At which biaxial strain in the (100) plane does the density of HfFe5Ge2Sn2 (Cm) reach 8.552 g/cm³, within 0.020 g/cm³? We answer this with PET-OMat-S calculations in UPET. Our choice is restricted to 0, +1, +2 and +3 %, because these are the only settings at which a run can be done.

We start at 0 % and obtain 8.662 g/cm³. The value so far is too high. Since stretching a crystal usually lowers its density, the next run uses +2 %, which gives 8.428 g/cm³. The linear estimate from the two latest results is about +0.9 %. The closest setting to that is +1 %, which gives 8.547 g/cm³. This matches the target of 8.552 g/cm³ within the tolerance, so the search stops after three runs.